## Finding the biaxial strain in the (001) plane that gives ZrO2 (P2_1/c) a set volume per atom

At which biaxial strain in the (001) plane does ZrO2 (P2_1/c) reach a volume per atom of 11.32 Å³, within 0.04 Å³? PBEsol calculations in VASP 6.6.1 answer this. The calculations can be run at -3, -1.5, 0, +1.5 and +3 % and at no other setting.

At -1.5 %: 11.48 Å³. The current value is too high. As stretching a crystal usually gives it more volume, -3 % is the setting to try next. It gives 11.31 Å³. The result is close enough to 11.32 Å³, so the search is complete after two runs.